The task is to find the pressure that gives AlGa2AsP2 (P3m1) a lattice parameter a of 3.84 Å within 0.01 Å. Each run is an AM05 calculation in SIESTA 5.4.2. Runs are restricted to the following settings: 0, 2, 4 and 6 GPa.

A first calculation at 0 GPa returns 3.93 Å. So far the value is too high. The next setting follows from the fact that pressure usually shortens the lattice parameters, which points to 2 GPa. Its result is 3.89 Å.

Drawing a straight line through the last two results gives roughly 4.5 GPa. The next run is at 4 GPa, the nearest available setting, and gives 3.87 Å. From the last two runs, a linear estimate lands at about 7.0 GPa. At 6 GPa, the closest setting available, the result is 3.84 Å. This is close enough to 3.84 Å, and the search ends after four runs.